Among 11 films with (010) faces that contain nitrogen, which one has a band gap of 4.2 eV, within 0.1 eV? r2SCAN calculations in VASP 6.6.1 are run for one candidate at a time. The table below gives the mean nearest-neighbour distance of every candidate. These values come from earlier calculations.

```
candidate       crystal structure    film  mean nearest-neighbour distance (Å)
TaNbN2(010)                  Pmm2   4.4 Å                               2.1098
HfTiN(010)                   Cmmm   3.7 Å                               2.0947
MgCd2C3N6(010)               C2/m   5.2 Å                               1.4601
KSeCN(010)                   Pbcm  16.7 Å                               1.7659
Ti2NbCN2(010)                Imm2   8.6 Å                               2.0556
Ti2Mo2CN(010)                Imm2   4.2 Å                               2.0456
Na3PN2O6(010)                Imm2  15.7 Å                               1.6033
Ta2MoCN2(010)                Amm2  13.6 Å                               2.0420
Al2PN(010)                     Cm  15.6 Å                               1.9893
Si2N2O(010)                Cmc2_1   5.5 Å                               1.6266
B4PN3(010)                     Cm   6.8 Å                               1.5744
```

For films with (010) faces that contain nitrogen, earlier results indicate that the band gap is mostly smaller where the mean nearest-neighbour distance is larger. The search uses this to decide which candidate to try.

The search starts with Al2PN(010). The result is 2.8 eV. Too low. Next is a crystal with a smaller mean nearest-neighbour distance, KSeCN(010) at 1.7659 Å. Result: 4.2 eV. This is the one that was looked for, with the target of 4.2 eV met.